### Locating the share of Ti replaced by V that yields a desired density of states near the Fermi level for TiSi (Pnma)

The aim is a density of states near the Fermi level of 0.42 states/eV per atom (tolerance 0.01 states/eV per atom) for TiSi (Pnma), to be reached by varying the share of Ti replaced by V. Calculations use WC in SIESTA 5.4.2. Before the calculations, each crystal structure was relaxed with PBE. Calculations are available only at 0, 6.25, 12.5 and 25 %.

The search begins at 25 %, with a result of 0.53 states/eV per atom. The first run used a setting at one end of the available range and gave a value above the target, so only settings on one side remain. The next run, at 12.5 %, gives 0.47 states/eV per atom. Drawing a straight line through the last two results points to about 2.1 %. The run at 0 %, closest to this, gives 0.42 states/eV per atom. This value falls inside the tolerance, which concludes the search.